Aim: find the strain along [001] under uniaxial stress at which Sc2GaN3 (I4/mmm) has a mean nearest-neighbour distance of 2.0519 Å (tolerance 0.0050 Å). Method: PBEsol, run in VASP. Possible settings for the runs: -4.5, -3, -1.5 and 0 % only.

The first calculation, at 0 %, comes out at 2.1527 Å.
-3 % next, because the value is too high and stretching a crystal usually moves its atoms apart. Result: 2.0852 Å.
The last two runs, joined by a straight line, meet the target at roughly -4.5 %. Using -4.5 %, the nearest available, gives 2.0512 Å.
Inside the tolerance, so search finished. Total: three runs.